This search concerns Ba2Zn3As2O2 (I4/mmm). We want the biaxial strain in the (100) plane at which its in-plane stress is 1.97 GPa, within 0.40 GPa. All runs use PBEsol in Quantum ESPRESSO. Pick the setting from this list: -3, -1.5, +1.5 and +3 %. Other values cannot be run.

The search starts at +3 %, with a result of 3.22 GPa. With -1.5 % we get -1.94 GPa. We chose this setting because the last value was too high and more stretching needs more tensile stress.

A linear estimate from the last two runs gives about +1.9 %. The nearest setting available is +1.5 %. There we get 1.71 GPa. This is within the tolerance, so the search ends.